## A target Young's modulus among crystals of space group Pa-3

Using VASP 6.6.1 with r2SCAN, the workflow calculates the Young's modulus of 13 crystals of space group Pa-3 one by one until it finds a value of 95 GPa, within 10 GPa.

Earlier calculations already provide the mean nearest-neighbour distance for every candidate, and these values are collected in the following table.

| candidate | mean nearest-neighbour distance (Å) |
|---|---|
| NiTe2 | 2.6380 |
| PtP2 | 2.2522 |
| PdAs2 | 2.4537 |
| PdSe2 | 2.4679 |
| PdP2 | 2.2480 |
| PtAs2 | 2.4476 |
| PtSb2 | 2.6957 |
| GeO2 | 1.9209 |
| RuO2 | 1.9830 |
| AlSb | 2.6393 |
| AlAs | 2.4091 |
| NiP2 | 2.2046 |
| PtTe2 | 2.7386 |

In earlier results for crystals of space group Pa-3, crystals whose mean nearest-neighbour distance is larger mostly have a Young's modulus that is lower, which serves as a guide for the selection. The search starts with PdAs2, and the calculation gives 166 GPa. With the last result too high, NiTe2 is chosen next for its larger mean nearest-neighbour distance of 2.6380 Å. Its calculation gives 97 GPa. Since the result lies within the tolerance around the target of 95 GPa, this crystal is the one sought, and the search is complete.